PtS (P4_2/mmc): thickness of a film with (101) faces for a specified mean nearest-neighbour distance

This search finds the thickness of a film with (101) faces for which PtS (P4_2/mmc) reaches a mean nearest-neighbour distance of 2.295 Å, with a tolerance of 0.001 Å. Runs use r2SCAN in VASP 6.6.1. Only the following settings are available for runs: 9, 12.1, 15.1 and 18.1 Å.

The search begins at 12.1 Å, with a result of 2.284 Å.

The first value was too low. A run at 18.1 Å, made to find the direction, gives 2.295 Å.

This is close enough to 2.295 Å. The search is complete.